Here we search for the biaxial strain in the (10-10) plane that gives SiGe (P-6m2) a minimum direct gap of 0.37 eV, within 0.01 eV. Each run is a calculation with PBE in FLEUR MaX-R8.1. One practical point before we go on: calculations can be done only at -1.5, -1, -0.5 and 0 %.

We start at −1 % and get 0.33 eV. We are below the target, and one run is not enough to know the direction. So the next run is at −0.5 %, and it gives 0.38 eV. That is close enough to the target of 0.37 eV, so the search stops here after two runs. Between the runs, the value should pass 0.37 eV at about −0.600 %, if we interpolate.